The task is to find the biaxial strain in the plane normal to [001] that gives ZnS (zinc blende) a volume per atom of 20.07 Å³, to within 0.03 Å³. The runs use PBE in the unnamed plane-wave code. Calculations are available only at the following settings: -2, -1.5, -1, -0.5, 0, +0.5, +1, +1.5, +2, +2.5 and +3 %.

A first calculation at 0 % yields 20.16 Å³.
The value so far is too high. Since stretching a crystal usually gives it more volume, the next run moves to −2 %, which gives 19.81 Å³.
Drawing a straight line through the last two results puts the target near −0.51 %. At the nearest setting, −0.5 %, the result is 20.08 Å³.
This lies within the tolerance of the target, so the search ends after three runs.